### Setting the ionisation energy of CdSe (zinc blende) by adjustment of thickness of a film with (110) faces

For CdSe (zinc blende), the thickness of a film with (110) faces is varied until the calculated ionisation energy equals 5.661 eV within 0.005 eV. All runs use PBEsol+D3(BJ) in PySCF 2.15.1. The calculations were performed on structures that had been relaxed beforehand with PBEsol. Calculations are available only at the following settings: 4.3, 8.6, 12.9 and 17.2 Å.

The first run, at 12.9 Å, gives 5.676 eV.
Since the result exceeds the target and the direction is not yet known, a further run is made at 4.3 Å, giving 5.765 eV.
The last step went in the wrong direction, so the next run is made at 17.2 Å, on the other side. It gives 5.658 eV.
This meets the tolerance, and the search is complete after three runs.